# Searching crystals that contain phosphorus for a given shear modulus

Among 16 crystals that contain phosphorus, we look for one with a shear modulus of 28.61 GPa, within 1.00 GPa, calculating each candidate separately with MACE-MPA-0 in MACE.

For each candidate, the formation energy is already available from earlier calculations.

| candidate | structure | formation energy (eV/atom) |
|---|---|---|
| NbGaP | P-62m | −0.43 |
| Al5Sb3AsP | P1 | −0.29 |
| In3B2Sb4P | R3m | 0.25 |
| Ga2InB2P5 | I-4m2 | −0.12 |
| MgGeAsP | I2_12_12_1 | −0.29 |
| Ni6AsP2 | P-6 | −0.42 |
| Ge2PNO | Cc | −0.43 |
| Al5InAs2P4 | Cm | −0.50 |
| PbSbPO6 | P312 | −1.73 |
| Al2GaAsP2 | Cm | −0.52 |
| In6AsP5 | Cm | −0.12 |
| Al2PN | P-4m2 | −0.84 |
| AlIn4SbP4 | I-4 | −0.26 |
| MgZr2P3Cl | P4/mmm | −1.03 |
| In4AsP3 | P-43m | −0.23 |
| Al3In3AsP5 | P3m1 | −0.38 |

The choice here is guided by earlier results for crystals that contain phosphorus: a higher formation energy mostly comes with a lower shear modulus.

The search begins with In4AsP3. Its shear modulus is 26.32 GPa.

To bring the value up, the search moves to a lower formation energy. With −0.29 eV/atom, Al5Sb3AsP is chosen, and it gives 29.88 GPa.

Since the value is too high, we turn to AlIn4SbP4, with a higher formation energy of −0.26 eV/atom. The result is 28.99 GPa.

This crystal is the one that was looked for, and the search ends here.